Target: a volume per atom of 9.259 Å³ for AlGaO3 (R3c), with a tolerance of 0.020 Å³. The setting to vary is the biaxial strain in the (0001) plane, and the calculations use PET-OMat-S in UPET 0.3.1. Only the settings -3, -2, -1 and 0 % are available, so the search is limited to these values.

The first run, at −3 %, gives 8.998 Å³. The current value is too low. From physics, stretching a crystal usually gives it more volume. That points us to −1 %, and the run gives 9.256 Å³. That result is close enough to the target of 9.259 Å³, and we stop after two runs.